## The density of AlBN2 (Cm) as a function of biaxial strain in the (001) plane

The question addressed is which biaxial strain in the (001) plane brings the density of AlBN2 (Cm) to 3.15 g/cm³, within 0.01 g/cm³. Answers are obtained from LDA calculations carried out in CP2K 2026.2. Calculations are available only at the following settings: -1, -0.5, 0, +0.5 and +1 %.

The search begins at 0 %, where the result is 3.12 g/cm³.

So far the value is too low. It is known that stretching a crystal usually lowers its density. The search therefore moves to -0.5 %, and the result is 3.15 g/cm³.

This value satisfies the tolerance, and the search therefore ends.